**The share of Pd replaced by Ta at which Pd (fcc) reaches a chosen density of states near the Fermi level**

The question was at which share of Pd replaced by Ta the density of states near the Fermi level of Pd (fcc) comes to 1.366 states/eV per atom, within 0.030 states/eV per atom. I answered it by calculations with PBEsol in the unnamed plane-wave code. Please keep in mind that the runs are restricted to 0, 1.85, 3.7 and 6.25 %.

The first run, at 6.25 %, gave 1.229 states/eV per atom. 1.85 % was tried next, because the first run, made at the end of the range of settings, gave a value that was too low and left candidates on one side only. It gave 1.612 states/eV per atom. Drawing a straight line through the last two results, one arrives at about 4.7 %. The closest setting available is 3.7 %, and it gave 1.385 states/eV per atom. As this is within the tolerance, no further runs were needed. The search took three runs in total.